**Screening crystals of space group Amm2 for a chosen Debye temperature**

I look among 12 crystals of space group Amm2 for one with a Debye temperature of 370.68 K, to within 8.00 K. Each candidate is calculated in turn with GFN1-xTB in tblite. Table of volume per atom for the candidates, taken from earlier calculations:

```
candidate   volume per atom (Å³)
SiGe6Pb                   26.043
Ga4SbAs3                  25.334
Ga4SbAs2P                 24.811
Al8As5P3                  21.506
Si5SnC2                   16.544
Al2Ga2SbP3                22.883
B8SbAsP6                  12.614
Al4AsP3                   21.445
Si5GeSn2                  24.502
RhRu11                    14.083
Si5Ge2Sn                  23.525
AlGa3SbP3                 23.349
```

Earlier results for crystals of space group Amm2 show that those with a larger volume per atom mostly have a lower Debye temperature. I use this to choose the next candidate.

The first crystal I calculate is Al2Ga2SbP3, with a Debye temperature of 351.50 K. Too low. I switch to a smaller volume per atom, choosing Al8As5P3 at 21.506 Å³: 371.67 K. That is the one. I stop here.